This section searches for the strain along [001] under uniaxial stress that brings the mean nearest-neighbour distance of MnNiSb (half-Heusler) to 2.568 Å, to within 0.001 Å, using CHGNet 0.3.0 calculations in the chgnet package. The choice is limited to -1.2, 0, +1.2 and +2.4 %, since these are the only settings at which runs can be made.

Starting at 0 %, the calculation gives 2.564 Å.

It is known that stretching a crystal usually moves its atoms apart. As the value obtained so far is too low, the search moves to +1.2 %, and the result there is 2.568 Å.

The target, 2.568 Å, is reached within the tolerance, so the search ends.